We searched 13 crystals that contain lead for a maximum zone-centre phonon frequency without LO shift of 286 cm⁻¹ (tolerance 10 cm⁻¹), calculating one candidate after another with LDA in SIESTA.

The mean nearest-neighbour distance of each candidate is already known from earlier calculations:

| candidate | structure | mean nearest-neighbour distance (Å) |
|---|---|---|
| Pb3TeSeS | P3m1 | 3.024 |
| Pb3Sb | Pm | 3.240 |
| MgSnPb | Fmmm | 3.053 |
| Sr2HfPbO6 | C2/m | 2.139 |
| GePbAs2 | I-42d | 2.571 |
| SnPbSbH | Amm2 | 2.676 |
| Pb3SeS2 | P-3m1 | 2.961 |
| CaPbSe2 | R-3m | 2.952 |
| SnPb3S4 | Cmmm | 2.905 |
| GaPbTe | R-3m | 2.700 |
| SiPbBiSb | R3m | 2.718 |
| Pb3SbN | Pm-3m | 2.718 |
| ZnPb3Se2S2 | Cm | 2.574 |

Earlier results for crystals that contain lead suggest that the maximum zone-centre phonon frequency without LO shift is mostly lower where the mean nearest-neighbour distance is larger, and the search uses this as a guide. The search starts with Pb3SbN, giving 83 cm⁻¹. That is too low, so next is a crystal with a smaller mean nearest-neighbour distance: GePbAs2 (I-42d), at 2.571 Å. It gives 269 cm⁻¹. The value is too low, so the next candidate, Sr2HfPbO6, has a smaller mean nearest-neighbour distance (2.139 Å). It yields 751 cm⁻¹. No crystal was found. On the evidence gathered and the rule steering the search, the mean nearest-neighbour distance ought to lie between 2.139 Å and 2.571 Å, and no untried candidate has a mean nearest-neighbour distance in that range. The best result was GePbAs2 (I-42d)'s, at 269 cm⁻¹.